## On the biaxial strain in the (110) plane required for a given minimum direct gap of Na2O (antifluorite)

The aim was a minimum direct gap of 4.066 eV for Na2O (antifluorite), to within 0.010 eV, by adjusting the biaxial strain in the (110) plane. The calculations used G0W0@LDA in ABINIT 10.8.3. Structural relaxation was carried out separately, with PBEsol, prior to these calculations. Runs are possible at 0, +0.8, +1.6 and +2.4 % and at no other settings.

At +2.4 %, the calculation gives 3.794 eV. Since the starting point was an extreme setting and the result was too low, the search can only move in one direction. The next candidate is +1.6 %, and it yields 3.887 eV.

Drawing a straight line through the two most recent points puts the target near +0.06 %, so the next run is at 0 %, the closest setting available, and it yields 4.068 eV. This lies within the tolerance, so the search ends here.